# On the strain along [001] under uniaxial stress at which AlCo (CsCl type) attains a set density

Sought: the strain along [001] under uniaxial stress at which the density of AlCo (CsCl type) reaches 6.37 g/cm³, within 0.01 g/cm³. This is answered by calculations with PBEsol in the unnamed plane-wave code. Calculations are possible at -2, -1, 0, +1 and +2 % and at no other setting.

The first run is made at 0 %. Result: 6.34 g/cm³.

The value so far is too low. Since stretching a crystal usually lowers its density, -1 % was run next. It gave 6.37 g/cm³.

The target of 6.37 g/cm³ is met within the tolerance. The search is complete after two runs.